MnCO3 (R-3c): adjusting the strain along [0001] under uniaxial stress to match a given minimum direct gap

We want the strain along [0001] under uniaxial stress that brings the minimum direct gap of MnCO3 (R-3c) to 3.376 eV, with a tolerance of 0.007 eV. To find it, we run calculations with r2SCAN in VASP at several settings. Keep in mind that results can be obtained for -2, -1, 0, +1 and +2 % only, so those are the settings we can check.

As a starting point we take 0 %, which gives 3.445 eV.
That is too high. From one run we cannot tell which way to go, so we try −2 % next. It gives 3.378 eV.
This is within the tolerance, so the search ends here.